**Setting the density of YAlO3 (R-3) through the choice of biaxial strain in the (0001) plane**

We seek the biaxial strain in the (0001) plane at which the density of YAlO3 (R-3) reaches 4.789 g/cm³ within 0.006 g/cm³, using calculations with PBEsol in VASP. Computations were restricted to 0, +0.5, +1 and +1.5 %.

The calculation at 0 % comes first and gives 4.863 g/cm³. The value so far is too high. Since stretching a crystal usually lowers its density, the next setting is +1 %, which gives 4.803 g/cm³. Since the last step fell short, the run at +1.5 %, further in the same direction, follows and gives 4.773 g/cm³. The search ends without a match: +1 % and +1.5 % are adjacent settings whose results bracket 4.789 g/cm³, but both lie outside the tolerance. +1 % comes closest, at 4.803 g/cm³, and a straight line between the two results meets the target near +1.23 %.